## Search for a specified surface energy in films with (0001) faces

Using EAM in LAMMPS, we calculate the surface energy of 11 films with (0001) faces one by one until a value of 0.58 J/m², within 0.06 J/m², is found. The following table lists the mean nearest-neighbour distance of the candidates, taken from earlier calculations.

<table>
<tr><th>candidate</th><th>crystal structure</th><th>film</th><th>mean nearest-neighbour distance (Å)</th></tr>
<tr><td>Cu9Au2Pt(0001)</td><td>P-3m1</td><td>19.2 Å</td><td>2.589</td></tr>
<tr><td>Fe3Ni2(0001)</td><td>R-3m</td><td>12.3 Å</td><td>2.430</td></tr>
<tr><td>Fe2Ni(0001)</td><td>P-3m1</td><td>9.8 Å</td><td>2.416</td></tr>
<tr><td>Ag(0001)</td><td>P6_3/mmc</td><td>7.3 Å</td><td>2.866</td></tr>
<tr><td>Al3Pt2(0001)</td><td>P-3m1</td><td>5.2 Å</td><td>2.597</td></tr>
<tr><td>W4Mo(0001)</td><td>R-3m</td><td>4.5 Å</td><td>2.626</td></tr>
<tr><td>Ag3Au2(0001)</td><td>R-3m</td><td>11.8 Å</td><td>2.851</td></tr>
<tr><td>MgAl2(0001)</td><td>CdI2 type</td><td>21.5 Å</td><td>2.918</td></tr>
<tr><td>Fe3Co2(0001)</td><td>R-3m</td><td>8.2 Å</td><td>2.391</td></tr>
<tr><td>Ti(0001)</td><td>hcp</td><td>13.9 Å</td><td>2.916</td></tr>
<tr><td>Mg(0001)</td><td>hcp</td><td>10.3 Å</td><td>3.142</td></tr>
</table>

For films with (0001) faces, earlier results indicate that the surface energy is mostly lower where the mean nearest-neighbour distance is larger. This trend guides the search.

1. The first candidate is Fe3Ni2(0001), with a calculated surface energy of 1.99 J/m².
2. Since the result exceeds the target, the next candidate has a larger mean nearest-neighbour distance. This is Ag(0001) (2.866 Å), which gives 0.62 J/m².

The search ends with Ag(0001), whose result of 0.62 J/m² agrees with 0.58 J/m² within the tolerance.